A series of PBE calculations in VASP was undertaken to establish the pressure at which the lattice parameter c of EuPd2Ge2 (P4/nmm) lies within 0.009 Å of 10.197 Å. The available settings are limited to 0, 4, 8 and 12 GPa, and calculations at intermediate values are not possible.

The initial run was made at 0 GPa and produced 10.283 Å. Because pressure usually shortens the lattice parameters, a value that is too high indicates which side of the range to pursue. The run at 4 GPa was chosen on that basis and yields 10.194 Å.

The search is therefore complete, having required two runs in total. An interpolation between the runs indicates that a value of exactly 10.197 Å corresponds to roughly 3.87 GPa.